# Finding the pressure that gives SrCaTiSnO6 (Pmmm) a target density

Target: a density of 5.285 g/cm³ for SrCaTiSnO6 (Pmmm), to within 0.010 g/cm³, by varying the pressure. Calculations were done with rigid-ion Morse in LAMMPS 22 Jul 2025. Only 0, 2.5, 5, 7.5 and 10 GPa can be used as settings for the runs.

A first calculation at 0 GPa yields 5.203 g/cm³. Because pressure raises the density, a result that is too low calls for a move towards 5 GPa. That run gives 5.353 g/cm³. Linearly, the target should lie near 2.7 GPa. The closest setting available is 2.5 GPa, and it gives 5.280 g/cm³. That meets the tolerance, and the search finishes after three runs.